### Finding a chosen minimum optical phonon frequency among crystals of three elements

The target is a minimum optical phonon frequency of 57 cm⁻¹, within 5 cm⁻¹. There are 10 crystals of three elements to choose from. Candidates are calculated one by one, using PBE in GPAW. The volume per atom of every candidate is known from earlier calculations. Here they are.

```
candidate  structure  volume per atom (Å³)
AlBP2          P-4m2                  16.1
KPS3            C2/m                  28.9
In2CS            R3m                  21.4
MgZn5O6         P31m                  12.3
CuAgS           Cmcm                  19.3
AlGaCo2       P4/mmm                  11.9
In3AsP2        I-4m2                  27.3
MgSc2C2        P-6m2                  15.7
KNbO3            R3m                  13.4
AlGa2As3       I-4m2                  23.9
```

Earlier results for crystals of three elements show a trend. Those with a larger volume per atom mostly have a lower minimum optical phonon frequency. This guides the choice.

Start with KNbO3. The calculation gives 172 cm⁻¹.

This lies above the target. A larger volume per atom should help. AlGa2As3 is taken next, with a volume per atom of 23.9 Å³. The result is 72 cm⁻¹.

The last two results define a straight line. That line meets the target at a volume per atom near 25.5 Å³. So In3AsP2 is next, at 27.3 Å³. It yields 54 cm⁻¹.

That is close enough to 57 cm⁻¹. So this crystal is the answer. It took three runs.